Calculations with PET-OMAD-S in UPET are used to find a strain along [001] under uniaxial stress for Mg2GaAgTe4 (I-42m). At that setting, the mean nearest-neighbour distance should equal 2.6919 Å within 0.0005 Å. Runs are possible at 0, +1.5, +3 and +4.5 %, and at no other setting.

The search starts at +4.5 %, which gives 2.6993 Å. So far the result is too high. It is known that stretching a crystal usually moves its atoms apart. The search therefore moves to +3 %. The value there is 2.6956 Å. Drawing a straight line through the last two points, we expect the target near +1.5 %. The run at +1.5 %, the nearest setting, gives 2.6921 Å. This is within the tolerance. No further run is needed.